### Biaxial strain in the (001) plane as a control parameter for the static permittivity of ScHf2TaO8 (I-4)

The question addressed here is at which biaxial strain in the (001) plane the static permittivity of ScHf2TaO8 (I-4) reaches 76.39, within 0.50. It is answered by PBEsol calculations in VASP 6.6.1. Within the present scheme, calculations are possible exclusively at 0, +1, +2 and +3 %.

The first run, at +1 %, gives 75.51. This is below the target. To establish which way the value changes, a second run is made at +2 %, with the result 76.64. Since this is within the tolerance, the search terminates here, having required two runs. From interpolation between the calculated points, a value of exactly 76.39 corresponds to about +1.78 %.